In this part we want to find the biaxial strain in the (001) plane at which the strain normal to the plane of Si (diamond) reaches 0.813 %, within 0.080 %. To answer this we ran calculations with PBEsol in Quantum ESPRESSO. Only the settings -1, -0.5, +0.5 and +1 % were possible for the runs.

The run at +0.5 % comes out at -0.399 %.

So far the value is too low. We know that a crystal that is stretched in a plane usually gets thinner across it, so the next step was -1 %, which gave 0.793 %.

That is within the tolerance, so the search stops here.